The aim here is to find the biaxial strain in the (11-20) plane at which the band gap of ScZnInO4 (R3m) reaches 1.803 eV, to within 0.009 eV. This was done with calculations using PBEsol in Quantum ESPRESSO. It should be said that runs could only be carried out at 0, +0.75, +1.5 and +2.25 %, and no intermediate settings were considered.

A first run was made at +0.75 %, and the result is 1.740 eV. This is too low, and one run does not show which way to go, so a second run was made at 0 %. It gives 1.798 eV. Since this is within the tolerance, the search stopped at this point, having taken two runs.